**Matching a wanted shear modulus within crystals of space group R-3m that contain arsenic**

Which of 10 crystals of space group R-3m that contain arsenic has a shear modulus of 18.4 GPa, within 1.0 GPa? We calculate the shear modulus one candidate at a time with PET-OMAD-S in UPET. For each candidate, the mean nearest-neighbour distance is known from earlier calculations and is shown below.

```
candidate   mean nearest-neighbour distance (Å)
Ba2AsCl                                  3.2455
AlIn4Sb4As                               2.8994
Ca2AsBr                                  2.9418
Ca2AsCl                                  2.9011
Zn6As3P                                  2.4641
TaNbAs2                                  2.6071
K4CdAs2                                  2.9768
MgHfAs2                                  2.7100
Mg6AsP3                                  2.5898
Ca2AsI                                   3.0000
```

For crystals of space group R-3m that contain arsenic, earlier results link a larger mean nearest-neighbour distance to a lower shear modulus in most cases. Candidates are picked with this in mind.

First, Mg6AsP3: the result is 40.0 GPa. Since the value is above the target, we turn to K4CdAs2, with a larger mean nearest-neighbour distance of 2.9768 Å. It returns 7.2 GPa. A linear estimate from the last two results gives a mean nearest-neighbour distance of about 2.8447 Å. The closest remaining candidate is AlIn4Sb4As, at 2.8994 Å, which yields 18.8 GPa. This is within the tolerance, so this crystal is the one sought.